Among 9 crystals of space group P2_1 that contain oxygen, we are looking for one with a minimum direct gap of 6.473 eV, within 0.090 eV. We compute the minimum direct gap for one crystal after another, using PBE0@PBE in GPAW. One thing to keep in mind is that the structures were relaxed with PBE before these calculations were done. For every candidate we already know the mean atomic mass, listed below.

| candidate | mean atomic mass (u) |
|---|---|
| LuNbO4 | 55.3 |
| SiO2 | 20.0 |
| ZrHfO4 | 55.6 |
| SiGeN2O | 28.9 |
| SnSiO4 | 35.1 |
| YNbO4 | 41.0 |
| SiGeO4 | 27.5 |
| SiCO4 | 17.3 |
| AlPO4 | 20.3 |

For crystals of space group P2_1 that contain oxygen, earlier results suggest that a higher mean atomic mass mostly goes with a smaller minimum direct gap. That tells us which candidate to try. We start with LuNbO4, and its minimum direct gap comes out as 5.779 eV. This is below the target. The next crystal is YNbO4, whose mean atomic mass of 41.0 u is lower. It gives 5.777 eV. With YNbO4 we actually got further from the target, which the rule of thumb didn't predict. Clearly the mean atomic mass doesn't decide everything. With the value below the target, SnSiO4 is tried next for its lower mean atomic mass of 35.1 u. The result is 5.576 eV. That went the wrong way: SnSiO4 took us away from the target. The mean atomic mass is only a rough guide. As the result falls short of the target, SiGeO4, with a lower mean atomic mass of 27.5 u, is calculated next and gives 6.498 eV. So this crystal is the one we wanted, and we are done.